TiNbSi2 (Cmmm): biaxial strain in the (001) plane required for a given in-plane stress

This report covers a search for the biaxial strain in the (001) plane that gives TiNbSi2 (Cmmm) an in-plane stress of -2.36 GPa within 0.40 GPa, based on PBE calculations in CP2K 2026.2. Runs can only be made at the following settings: -2.4, -1.2, +1.2 and +2.4 %.

Run 1 at +1.2 %: 2.25 GPa. The result so far is too high, and more stretching needs more tensile stress. On that basis the search continues with -1.2 %, which returns -2.28 GPa. This is within tolerance of the target, and the search ends.